At which biaxial strain in the (001) plane does the in-plane stress of Cd3Te2Se (I-4m2) come to −0.50 GPa, within 0.07 GPa? I settle this with PBEsol calculations in VASP. The set of settings I can compute is fixed to -1.6, -0.8, +0.8 and +1.6 %, and no other setting can be checked.

The first run, at +0.8 %, gives 0.32 GPa. So far the value is too high. It is known that more stretching needs more tensile stress. I therefore choose −0.8 % as the next setting and obtain −0.34 GPa. The direction was right, but the step too short. At −1.6 %, further on, the result is −0.69 GPa. I stop here with no setting inside the tolerance. The results for the adjacent settings −1.6 % and −0.8 % lie on either side of −0.50 GPa. Of these, −0.8 % comes closer, at −0.34 GPa. Interpolating linearly between them, I would expect the target at about −1.17 %.